Among 12 films that contain lutetium, we look for one whose band gap is 3.4 eV, allowing 0.2 eV. Each candidate's band gap is calculated in turn using r2SCAN in VASP.

From earlier calculations, the mean nearest-neighbour distance of each candidate is already known, and the values are listed below.

| candidate | crystal structure | film | mean nearest-neighbour distance (Å) |
|---|---|---|---|
| Lu2InPd2(100) | P4/mbm | 7.6 Å | 2.819 |
| LuNi2B2C(100) | I4/mmm | 5.1 Å | 1.817 |
| CsLuS2(11-20) | R-3m | 7.9 Å | 2.811 |
| LuAu(110) | CsCl type | 7.4 Å | 2.963 |
| LuF3(11-20) | P-3m1 | 3.9 Å | 2.143 |
| LuPO4(110) | I4_1/amd | 7.2 Å | 1.657 |
| LuZnCuAs2(11-20) | P3m1 | 6.0 Å | 2.494 |
| LiLu2Pt(110) | Heusler | 4.8 Å | 2.799 |
| LuVO4(001) | I4_1/a | 5.5 Å | 1.799 |
| LuScAlN3(010) | Imm2 | 4.5 Å | 2.104 |
| LaLuO3(100) | P2_1/m | 11.9 Å | 2.227 |
| LuYO3(11-20) | P3m1 | 7.3 Å | 2.146 |

Earlier results for films that contain lutetium show that those with a larger mean nearest-neighbour distance mostly have a smaller band gap, and we use this to guide the choice of the next candidate.

1. The search starts with LuNi2B2C(100), for which the result is 0.0 eV.
2. The result is too low, so we pick LuPO4(110), which has a smaller mean nearest-neighbour distance of 1.657 Å. Its calculation gives 5.2 eV.
3. The linear estimate from the last two results is a mean nearest-neighbour distance of roughly 1.712 Å. Among those left, LuVO4(001), at 1.799 Å, is nearest, and its calculation gives 3.4 eV.

The search is thus finished after three runs, since this crystal is the one we set out to find.